## Searching films with (010) faces for a given electron affinity

We have 12 films with (010) faces and want the one whose electron affinity is 5.161 eV, give or take 0.060 eV. Using PBEsol in the unnamed plane-wave code, we compute the electron affinity candidate by candidate. Earlier calculations give us the band gap of every candidate, listed below.

| candidate | crystal structure | film | band gap (eV) |
|---|---|---|---|
| AlGa2In2P5(010) | Cm | 4.0 Å | 1.8 |
| ZrO2(010) | Pca2_1 | 15.2 Å | 3.4 |
| Zn4CdTeSe4(010) | Imm2 | 6.2 Å | 1.1 |
| Al2GaAsP2(010) | Imm2 | 7.8 Å | 1.1 |
| BaSrZn2S2O2(010) | Amm2 | 5.8 Å | 2.0 |
| AlGaIn2As3P(010) | Cm | 10.3 Å | 0.8 |
| Sc2Ge2Te4Se(010) | Cm | 11.5 Å | 0.9 |
| SrSnS2(010) | P2_1/c | 11.7 Å | 1.4 |
| TiO2(010) | Pnma | 7.5 Å | 3.3 |
| Ga5InP6(010) | Cm | 5.8 Å | 0.3 |
| ZrInAgTe3(010) | P2_1/m | 8.2 Å | 0.7 |
| ScInN2(010) | Cm | 8.9 Å | 1.3 |

Earlier results for films with (010) faces show that those with a larger band gap mostly have a smaller electron affinity. We use this to guide the choice. Starting with SrSnS2(010), we get 2.443 eV. That is too low, so next we take a crystal with a smaller band gap: Ga5InP6(010), whose band gap is 0.3 eV. It gives 5.129 eV. So this is the crystal we wanted, and the search ends here.